### Locating the share of La replaced by Sc at which LaP (rock salt) attains a prescribed volume per atom

The question here is at which share of La replaced by Sc the volume per atom of LaP (rock salt) reaches 18.346 Å³, within 0.400 Å³, and calculations with PBEsol in VASP are used to answer it. The search is confined to the settings 0, 25, 50, 75 and 100 %, since these are the only ones at which a run can be made.

We begin at 50 %, where the calculation gives 22.749 Å³. Being too high, this calls for a change of setting, but its direction cannot be told from one run. A second run at 75 % gives 20.488 Å³. Taking the last two results as lying on a straight line gives an estimate of about 99 % for the target. The closest setting available is 100 %, where the calculation gives 18.129 Å³. This meets the target 18.346 Å³ within the tolerance, which concludes the search after three runs.

For reference, the table below lists every run discussed so far, arranged in the sequence in which each was made.

| share replaced (%) | volume per atom (Å³) |
|---|---|
| 50 | 22.749 |
| 75 | 20.488 |
| 100 | 18.129 |